The electron affinity of films with (110) faces: selection of a crystal with the wanted value

Which of 15 films with (110) faces has an electron affinity of 2.40 eV, within 0.10 eV? Candidates are calculated one after another with PBEsol in Quantum ESPRESSO.

Values of band gap already calculated for the candidates are collected in the following table.

| candidate | crystal structure | film | band gap (eV) |
|---|---|---|---|
| CaCl2(110) | fluorite | 4.7 Å | 4.77 |
| TaBiO4(110) | I4_1/amd | 5.3 Å | 3.14 |
| GaP(110) | – | 10 Å, P at the surface | 0.86 |
| InP(110) | – | 8 Å, P at the surface | 1.26 |
| Cd3Te2Se(110) | – | 14 Å, Se at the surface | 0.98 |
| CdSnAs2(110) | I-42d | 4.3 Å | 1.06 |
| Mg2P2O7(110) | C2/m | 10.0 Å | 4.97 |
| Pb5Se4S(110) | I4/mmm | 6.1 Å | 1.17 |
| HfO2(110) | I4_1/amd | 4.2 Å | 2.86 |
| BaS(110) | rock salt | 11.2 Å | 1.58 |
| CuBS2(110) | I-42d | 5.3 Å | 1.09 |
| Cs2SiF6(110) | Fm-3m | 12.5 Å | 6.57 |
| TiO2(110) | P4_2/mnm | 9.7 Å | 1.44 |
| CaC2(110) | I4/mmm | 8.1 Å | 1.28 |
| CdSe(110) | zinc blende | 17.2 Å | 0.95 |

For films with (110) faces, earlier calculations indicate that the electron affinity is mostly smaller where the band gap is larger. Candidates are selected with this in mind.

First, TaBiO4(110) is calculated. Its electron affinity is 4.36 eV. Since the value is too high, Cs2SiF6(110) is calculated next for its larger band gap of 6.57 eV. The result is 1.29 eV. A straight line through the last two results puts the target at a band gap of about 5.33 eV. Mg2P2O7(110) comes nearest among those left (4.97 eV) and gives 2.42 eV. This matches 2.40 eV within the tolerance, so the search is concluded with this crystal.